The search looks for the biaxial strain in the (100) plane that brings the volume per atom of Ga8As3P5 (Pm) to 22.663 Å³ within 0.030 Å³, using revPBE calculations in GPAW. Runs are possible only at 0, +0.5, +1 and +1.5 %.

Run 1 at +1 %: 23.001 Å³. The value is too high, and stretching a crystal usually gives it more volume. The next setting is therefore +0.5 %, with a result of 22.832 Å³. The linear estimate from the last two runs is about 0.00 %. The next run uses the nearest available setting, 0 %, and gives 22.663 Å³. This is within the tolerance, so the search ends.